For Mg2Sn (antifluorite), we searched for the thickness of a film with (111) faces yielding an ionisation energy of 3.533 eV within 0.020 eV, with each run calculated at the PBEsol level in Quantum ESPRESSO. Runs can be carried out only at 3.9, 7.8, 11.7 and 15.6 Å, with no intermediate settings.

At 11.7 Å, the initial run returns 3.414 eV. Being too low, this value called for a second run to establish the direction, and at 15.6 Å we find 3.361 eV.

The direction proved wrong, so we continued at 3.9 Å, on the opposite side, where the result is 3.694 eV. Since the target falls between the values at 3.9 Å and 11.7 Å, we chose 7.8 Å, which lies in between, and obtained 3.539 eV. With this result inside the tolerance, the search stops, having taken four runs in total.